This search asks which pressure gives TiVGe2 (Pmmm) a change in volume per atom of -2.9 %, within 0.1 %. The calculations are done with PBEsol in VASP. Runs can be done at 1.5, 3, 4.5 and 6 GPa, but not at any setting in between or beyond.

We start at 3 GPa and get -2.0 %. We are above the target, and with only one run we cannot say which way to go. Trying 6 GPa gives -3.9 %.

A linear estimate from the last two runs points to about 4.4 GPa. We use 4.5 GPa, the nearest setting we can run, and obtain -3.0 %. This result is close enough, so no further runs are needed.